This search uses PBEsol in VASP to calculate the density of 10 crystals that contain selenium, one at a time, until one comes to 7.312 g/cm³ within 0.100 g/cm³. For every candidate, the mean atomic mass is known in advance, as the table shows.

```
candidate           mean atomic mass (u)
Ni4WMo3Se16 (C2)                    82.1
AlInHgSe4 (I-4)                     94.0
Nb2Se8I (I422)                      85.9
ZnHg2Te2Se (Imm2)                  133.5
TaNbSe5 (Pmm2)                      95.5
BeCd5SeS5 (Cm)                      67.5
V2SeO2 (I4_1md)                     42.6
Sr2SeS (R-3m)                       71.6
CdPb3Te2Se2 (R-3m)                 143.4
Mg4Bi2Se (P4/mmm)                   84.9
```

In earlier results for crystals that contain selenium, a higher density mostly came with a higher mean atomic mass, so the mean atomic mass serves as a guide.

The first candidate is Mg4Bi2Se, with a density of 5.041 g/cm³. That is too low, so a crystal with a higher mean atomic mass is next: ZnHg2Te2Se, whose mean atomic mass is 133.5 u. It gives 7.317 g/cm³. This crystal meets the target, so the search is done.